This section searches for the volume per atom that gives CsH (zinc blende) a band gap of 3.19 eV, within 0.01 eV, using r2SCAN in the unnamed code. Only the settings 40.136, 41.418, 42.698, 43.979 and 45.26 Å³ can be used for runs.

The search begins with a run at 41.418 Å³, which gives 3.13 eV. That falls short of the target. To learn which way to move, we run a second calculation at 42.698 Å³ and obtain 3.15 eV. Drawing a straight line through the last two results, we expect the target near 45.3 Å³. We run the closest available setting, 45.26 Å³, and get 3.19 eV. The result is within the tolerance, which ends the search.